For WTeS (P-3m1), we look for the number of layers at which the band gap equals 0.26 eV within 0.02 eV. Each run uses LDA in GPAW. All structures enter these calculations after a prior relaxation with PBE+D3(BJ). Our calculations admit no settings other than 1, 2, 3 and 5 layers.

The search opens with a run at 5 layers. It yields 0.21 eV. The search begins at one end of the available settings. The result lies below the target, which points the search inward. The run with 3 layers follows and gives 0.25 eV. With this value inside the tolerance, the search stops. It takes two runs in all.